For BaAg2GeS4 (I-42m), the density is to reach 4.997 g/cm³, within 0.005 g/cm³. The biaxial strain in the (001) plane needed for this is found with PBEsol calculations in GPAW. The calculations cover only the settings 0, +1, +2 and +3 %.

A first run is made at 0 %. The result is 5.021 g/cm³. So far the value is too high. It is known that stretching a crystal usually lowers its density. The search therefore moves to +1 %, which gives 4.997 g/cm³. This meets the target of 4.997 g/cm³ within the tolerance. The search is complete.